Which of 12 crystals of three elements has an effective electron mass of 1.2 mₑ, within 0.1 mₑ? Candidates are calculated one by one, using WC in SIESTA. The geometries used here are those obtained from an earlier relaxation with LDA.

The table below lists the band gap of every candidate, as obtained in earlier calculations.

\begin{tabular}{lrr}
\hline
candidate & structure & band gap (eV) \\
\hline
LaAlO3 & R-3 & 4.12 \\
LuAlO3 & R-3 & 4.87 \\
Ga3InO6 & R3 & 2.31 \\
ZrHf3O8 & P-4m2 & 4.31 \\
Hf3SnO8 & P-4m2 & 2.70 \\
ScAlO3 & R-3 & 4.52 \\
MgZn3O4 & P3m1 & 1.35 \\
ScInN2 & I4\_1/amd & 1.71 \\
ScInN2 & C2/m & 1.43 \\
AlGaO3 & R3c & 4.12 \\
Hf3TiO8 & P-4m2 & 2.37 \\
ScInN2 & Pna2\_1 & 2.20 \\
\hline
\end{tabular}

For crystals of three elements, previous results indicate that the effective electron mass is mostly larger where the band gap is larger. The choice of the next candidate follows this trend.

1. We began with LaAlO3, which gives 2.2 mₑ.
2. The value exceeds the target. We therefore moved to Hf3TiO8, whose band gap is smaller at 2.37 eV, and obtained 1.2 mₑ.

This crystal meets the requirement, and no further candidates need checking.